Tuning the lattice parameter c of AlGa5N6 (Cm) by share of N replaced by P

The aim was to find the share of N replaced by P that brings the lattice parameter c of AlGa5N6 (Cm) to 8.199 Å, within 0.090 Å. I calculated it with SevenNet-l3i5 in SevenNet. I can only run the calculation at the following settings: 0, 16.7, 50, 83.3 and 100 %.

My first run was at 50 %, and the result is 8.364 Å. Too high, but from one run alone I could not tell which way to move. A second run at 16.7 % gives 7.926 Å. Neither 16.7 % nor 50 % gives a result within the tolerance, although 8.199 Å lies between the two, and no setting lies between them. I report 50 % as the closest, at 8.364 Å. A straight line through both results meets 8.199 Å at about 37 %.